Search of crystals of space group Fdd2 for a given Debye temperature

This search looks for a crystal among 13 crystals of space group Fdd2 whose Debye temperature comes to 665.13 K, to within 30.00 K. Each is calculated in turn with PET-OMat-S in UPET. Earlier calculations supply volume per atom for all candidates, listed below.

```
candidate  volume per atom (Å³)
Eu2AlPd2                 23.296
WSiGe                    14.539
Sr3As2                   37.536
ZrHfN2                   11.935
In2O3                    12.793
NbVN2                     9.936
MoSiGe                   14.526
Al2O3                     8.605
TiAlAs                   15.995
TaNbN2                   11.035
Nb3AsP2                  16.735
Ca2AlPd2                 22.370
Au2O3                    13.843
```

For crystals of space group Fdd2, a larger volume per atom has mostly gone with a lower Debye temperature in earlier results. That trend steers the selection.

Al2O3 is run first and gives 865.07 K.

The result is above target, so TiAlAs, with a larger volume per atom of 15.995 Å³, is next. It gives 490.45 K.

Straight-line estimate for volume per atom: 12.549 Å³. Of the remaining crystals, In2O3 (12.793 Å³) comes closest. Result 387.27 K.

The result for In2O3 moved away from the target, against the rule of thumb. Volume per atom is not all that counts. Result too low. Next candidate NbVN2, volume per atom 9.936 Å³, smaller than before. Result 847.50 K.

Line through the last two results: volume per atom ≈ 11.068 Å³. Nearest candidate left is TaNbN2 at 11.035 Å³. It gives 652.27 K.

The result is close enough to 665.13 K, so this crystal is the one. Search finished.